The question addressed here is at which biaxial strain in the (110) plane the density of HfW (CsCl type) comes to 16.52 g/cm³, allowing a deviation of 0.01 g/cm³. Calculations with PET-OMAD-S, run in UPET, are used to answer it. Because runs are possible only at 0, +0.8, +1.6 and +2.4 %, any setting outside this list lies beyond what the data set can address.

The search begins at 0 %, where the result is 16.80 g/cm³. The result up to here was too high. Given that stretching a crystal usually lowers its density, the appropriate next setting was +0.8 %, and it gave 16.71 g/cm³.

From a straight line through the previous two points, the target should lie at about +2.49 %. The run at +2.4 %, the closest setting available, returns 16.53 g/cm³. As this lies within the tolerance of the target, the search ended at this point.